**Finding a crystal with a given longitudinal speed of sound among crystals of three elements**

Here is a search problem. Which of these 11 crystals of three elements has a longitudinal speed of sound of 5.257 km/s to within 0.100 km/s? We answer it with UPET at the PET-MAD-S 1.6 level, one candidate after another.

Here is the mean nearest-neighbour distance of each candidate, taken from earlier calculations.

```
candidate           mean nearest-neighbour distance (Å)
ZrTaV4 (Pmma)                                      2.66
Al5As4P (R3m)                                      2.43
IrSnSe (P2_1/c)                                    2.53
Y4P2Se3 (P-43m)                                    2.75
Sc4AlN5 (C2/m)                                     2.16
GaInP2 (P3m1)                                      2.41
GaInSb2 (R-3m)                                     2.92
Ta4SiC3 (P6_3/mmc)                                 2.26
Ba4ClF7 (Pm)                                       2.62
Nb2GeSe (Imm2)                                     2.62
Hf2GeN4 (I-42d)                                    1.92
```

For crystals of three elements, earlier results show the mean nearest-neighbour distance and the longitudinal speed of sound mostly moving in opposite directions, so a larger mean nearest-neighbour distance suggests a lower longitudinal speed of sound. That guides our choice.

Our first calculation is for GaInSb2, and it gives a longitudinal speed of sound of 3.489 km/s. Since the result is too low, ZrTaV4 comes next. Its mean nearest-neighbour distance of 2.66 Å is smaller. The calculation gives 4.933 km/s. Being below the target, the result points to a smaller mean nearest-neighbour distance. For Ba4ClF7 (mean nearest-neighbour distance 2.62 Å), the calculation gave 3.119 km/s. The result for Ba4ClF7 moved away from the target, against the rule of thumb. So the mean nearest-neighbour distance is not all that counts here. Being below the target, the result points to a smaller mean nearest-neighbour distance. For Ta4SiC3 (mean nearest-neighbour distance 2.26 Å), the calculation gave 5.242 km/s. That matches the target of 5.257 km/s, so the search ends with this crystal.